A target estimated Vickers hardness sought within crystals that contain indium

The aim is to identify, among 11 crystals that contain indium, one whose estimated Vickers hardness equals 5.0 GPa within 0.1 GPa. Each candidate is calculated separately in UPET using PET-OMat-S. The following table lists the bulk modulus of the candidates, taken from previous calculations.

\begin{tabular}{lr}
\hline
candidate & bulk modulus (GPa) \\
\hline
GaIn5As2P4 (P1) & 56 \\
GaIn3Sb4 (P-43m) & 37 \\
Al2GaIn2P5 (Cm) & 71 \\
Al2InSbAs2 (Imm2) & 54 \\
AlGaIn2As3P (Pmm2) & 57 \\
GaIn3As4 (Amm2) & 50 \\
GaInBP3 (Imm2) & 88 \\
GaInB6Sb8 (Amm2) & 75 \\
Al4In4Sb5As3 (P3m1) & 46 \\
GaIn4Sb3P2 (R3m) & 43 \\
AlGa2In3As6 (P1) & 54 \\
\hline
\end{tabular}

For crystals that contain indium, previous results show a tendency for the estimated Vickers hardness to be higher where the bulk modulus is higher. This is used to guide the search. Calculated first, GaIn4Sb3P2 gives an estimated Vickers hardness of 3.3 GPa. Too low. The search turns to AlGaIn2As3P, whose bulk modulus of 57 GPa is higher, and finds 4.8 GPa. This lies below the target. With its higher bulk modulus of 71 GPa, Al2GaIn2P5 is calculated next and gives 6.1 GPa. The search ends here without a match. Judging by the results obtained so far and by the rule that guided the search, the crystal sought should have a bulk modulus between 57 GPa and 71 GPa, yet none of the candidates not yet computed falls within that interval. The closest value found was that of AlGaIn2As3P, at 4.8 GPa.